A screen of crystals that contain nitrogen for a chosen maximum atomic spin moment

Which of 10 crystals that contain nitrogen has a maximum atomic spin moment of 1.155 μB, within 0.050 μB? The maximum atomic spin moment is calculated for one candidate at a time with PBEsol in Quantum ESPRESSO. Prior to these calculations, the structures were relaxed with PBE.

The density of states near the Fermi level of each candidate is known from earlier calculations and is listed in the following table.

```
candidate  structure  DOS within 0.2 eV of the Fermi level (states/eV per atom)
NbCrCN           R3m                                                      0.352
HfTiCrN3        P3m1                                                      0.405
HfVN2         P4/mmm                                                      0.738
Zr2CrN3       I4/mmm                                                      0.323
Zr2HfCrN4        R3m                                                      0.270
Nb2CrN3       I4/mmm                                                      0.492
HfCr2CN2        P3m1                                                      0.546
CrRuN2          P3m1                                                      0.445
TiCrCN           R3m                                                      0.694
CrW3N4          P3m1                                                      0.546
```

In crystals that contain nitrogen, as earlier results show, those with a higher density of states near the Fermi level mostly have a smaller maximum atomic spin moment. The search is directed accordingly.

The search begins with HfCr2CN2. Its maximum atomic spin moment is 2.176 μB.

The result lies above the target. Moving to a higher density of states near the Fermi level, we calculate HfVN2 (density of states near the Fermi level 0.738 states/eV per atom) and find 1.027 μB.

A linear estimate from the last two results places the target near a density of states near the Fermi level of 0.717 states/eV per atom. The closest remaining candidate is TiCrCN (0.694 states/eV per atom), which yields 1.675 μB.

For the wanted crystal, the guiding rule and the computed results point to a density of states near the Fermi level in the range from 0.694 states/eV per atom to 0.738 states/eV per atom. None of the candidates not yet tried lies within that range, and so the search stops after the three runs. The nearest value we obtained was 1.027 μB, for HfVN2.